Which of 9 crystals that contain cobalt has a density of states near the Fermi level of 1.35 states/eV per atom, within 0.02 states/eV per atom? We calculate the density of states near the Fermi level for one candidate at a time, with LDA in SIESTA 5.4.2. Before these calculations, all structures had been relaxed with PBE.

For each candidate we already know the mean atomic mass:

```
candidate         mean atomic mass (u)
CoNiMoSi6 (I4mm)                  42.5
CoAg (R-3m)                       83.4
CoCu2Ag (Cmmm)                    73.5
CoRuSi2 (P2_1)                    54.0
Co3Ir2 (Immm)                    112.2
Al3CoN (R3m)                      30.8
FeCo3 (C2/m)                      58.2
MnFe4Co2 (Fmm2)                   56.6
HfAl3Co4 (Im-3m)                  61.9
```

Among crystals that contain cobalt, a higher mean atomic mass mostly goes with a higher density of states near the Fermi level. Earlier results show this. It guides our choice. First we calculate HfAl3Co4. Its density of states near the Fermi level is 0.68 states/eV per atom. The result is too low. A crystal with a higher mean atomic mass should help. We choose Co3Ir2, at 112.2 u, and get 1.35 states/eV per atom. This is the crystal we want. It took two runs to find it.